Here's the question. We have 12 crystals of space group P4/mmm. Which one has a density of 8.007 g/cm³, within 0.300 g/cm³? We calculate the density with WC in Quantum ESPRESSO, one candidate at a time. Here's the mean atomic mass of each candidate. That part is known already.

| candidate | mean atomic mass (u) |
|---|---|
| GaBiN2 | 76.7 |
| TaFePb2O6 | 74.7 |
| AlInPt6 | 164.0 |
| CaCuO2 | 33.9 |
| Pb2TeS | 143.5 |
| ZrTiC2 | 40.8 |
| NaLaHf2O6 | 61.5 |
| HfTaC2 | 95.9 |
| VRuSi2 | 52.0 |
| WMoSi4 | 65.4 |
| Nb4TlO5F | 61.4 |
| SnPb | 163.0 |

In crystals of space group P4/mmm, earlier results link the two. A higher mean atomic mass mostly means a higher density. We let that steer the choice.

First candidate: SnPb. Result: 9.002 g/cm³. That's above the target. We go for a lower mean atomic mass: Pb2TeS, with 143.5 u. Result: 7.962 g/cm³. That is close enough to 8.007 g/cm³. We are done after two runs.